**Crystals of three elements with a given elastic constant C13**

The search seeks, among 9 crystals of three elements, one with an elastic constant C13 of 44.01 GPa to within 4.00 GPa, calculating each candidate in turn with PET-OMat-S in UPET.

Earlier calculations give the following volumes per atom for the candidates.

<table>
<tr><th>candidate</th><th>volume per atom (Å³)</th></tr>
<tr><td>Co2Ni5Pt (P4/mmm)</td><td>11.5</td></tr>
<tr><td>Al2PN (P-3m1)</td><td>11.9</td></tr>
<tr><td>TiNbAl6 (P4/mmm)</td><td>15.9</td></tr>
<tr><td>Hf4GaN3 (P6_3/mmc)</td><td>13.6</td></tr>
<tr><td>CrInO3 (R3c)</td><td>11.5</td></tr>
<tr><td>La2ZnPd (P4/mmm)</td><td>25.9</td></tr>
<tr><td>V2SeS (P-6m2)</td><td>14.5</td></tr>
<tr><td>Ag3Au3Sb2 (P-6m2)</td><td>19.9</td></tr>
<tr><td>TaV4N5 (P-6m2)</td><td>9.1</td></tr>
</table>

For crystals of three elements, earlier results indicate that the elastic constant C13 mostly falls as the volume per atom rises: a larger volume per atom usually means a lower elastic constant C13. This informs the selection.

Calculation begins with V2SeS, whose elastic constant C13 is 88.60 GPa. Too high, so the search turns to a larger volume per atom, choosing Ag3Au3Sb2 (19.9 Å³), which gives 85.19 GPa. The value is too high. La2ZnPd is calculated next, because its volume per atom of 25.9 Å³ is larger. The result is 43.62 GPa. This crystal is therefore the one sought, and the search ends.